Search over isotropic strain for the target volume per atom of CsVO3 (cubic perovskite)

At which isotropic strain does the volume per atom of CsVO3 (cubic perovskite) reach 12.2 Å³, within 0.1 Å³? We answer this with r2SCAN calculations in the unnamed code. The search is limited to the settings -5.12, -0.74, 0 and +0.98 %.

We start at 0 % and obtain 12.5 Å³. The current result is too high, and a stretched lattice has more volume per atom. The next run therefore uses -0.74 % and yields 12.2 Å³. With the result inside the tolerance around the target of 12.2 Å³, the search finishes after two runs.